CdS (wurtzite): adjusting pressure to reach a wanted mean nearest-neighbour distance

At what pressure does the mean nearest-neighbour distance of CdS (wurtzite) come to 2.5639 Å, within 0.0030 Å? Calculations with PET-OMat-S in UPET will settle this. We should keep in mind that runs can only be made at the following settings: 0, 1, 2 and 4 GPa.

At 1 GPa, the starting point, the result is 2.5549 Å. The value so far is too low. Since pressure usually brings the atoms closer together, the next setting should lie on the side this indicates, and so we take 0 GPa, which gives 2.5703 Å. Between the neighbouring settings 0 GPa and 1 GPa the result passes the target of 2.5639 Å, yet neither run falls within the tolerance. The best we have is 0 GPa, which gives 2.5703 Å. If we interpolate linearly, the target corresponds to about 0.4 GPa.